Which number of layers gives SnSeS (P3m1) a band gap of 0.75 eV, within 0.02 eV? Runs with PBEsol+D3 in SIESTA settle it. Relaxation of the structures had been done earlier, with PBE+D3(BJ). Runs can be done only at 1, 2, 3 and 4 layers.

The first run, at 1 layer, gives 0.93 eV. The first run used an end setting of the range and its result was too high, so only settings on one side remain. The next is 3 layers, which gives 0.74 eV. The result is close enough to 0.75 eV, and the search ends here.